At which share of In replaced by Mn does the lattice parameter a of InAs (zinc blende) reach 6.08 Å, within 0.01 Å? I answered this with r2SCAN calculations in VASP. Runs are possible at 0, 6.25, 12.5 and 25 % and at no other settings.

The first run, at 12.5 %, gives 6.06 Å.
The result is too low. I made a second run at 0 % to find the direction, and it gives 6.11 Å.
From a linear estimate over the last two runs, the target should be near 7.5 %. The nearest setting I can use is 6.25 %: 6.08 Å.
The target of 6.08 Å is met within the tolerance, and the search stops.